The search covers 11 crystals of space group I4mm. Target: a bulk modulus of 227 GPa, within 10 GPa. Each run is one PBEsol calculation in the unnamed plane-wave code for one candidate. Earlier calculations give the mean nearest-neighbour distance of each candidate:

```
candidate       mean nearest-neighbour distance (Å)
BaAuSi2Ge                                     2.699
TaNbVC3                                       2.125
BaSrCa2Sb2O                                   2.776
MgGa3Pt                                       2.584
SrPdGe3                                       2.650
Ti2VCN2                                       2.060
BaTa2Al2Pb3O12                                2.092
InNiCu                                        2.569
Cs4Ca4SbAs2P                                  3.187
HfWSi                                         2.687
Nb2VCN2                                       2.092
```

Among crystals of space group I4mm, earlier results link mean nearest-neighbour distance and bulk modulus: those with a larger mean nearest-neighbour distance mostly have a lower bulk modulus. This helps us pick.

For SrPdGe3, the first candidate, the bulk modulus is 82 GPa. Too low. We move to a smaller mean nearest-neighbour distance and pick TaNbVC3, whose mean nearest-neighbour distance is 2.125 Å. This gives 319 GPa. This is too high. So the next crystal should have a larger mean nearest-neighbour distance. We take InNiCu, with mean nearest-neighbour distance 2.569 Å. It gives 141 GPa. The search ends here without a match. The results so far and the search rule place the wanted mean nearest-neighbour distance between 2.125 Å and 2.569 Å. No untried candidate falls in that range. The closest result is that of InNiCu, at 141 GPa.